Calculations with PET-MAD-S 1.6, run in UPET, can tell us at which biaxial strain in the (001) plane the density of Ta2O5 (Cmmm) comes to 7.50 g/cm³, within a tolerance of 0.02 g/cm³. The calculations can only be carried out at a fixed set of settings, namely 0, +0.75, +1.5 and +2.25 %.

The search opens at 0 %, with a result of 7.60 g/cm³. The value so far is too high. Since stretching a crystal usually lowers its density, the next setting to try is +1.5 %, on the side this points to. It gives 7.39 g/cm³. The last two points, joined by a straight line, suggest about +0.71 %. So the next run is at +0.75 %, the nearest setting, with a result of 7.50 g/cm³. The value now falls within the accepted range around the target, so the search is complete after three runs.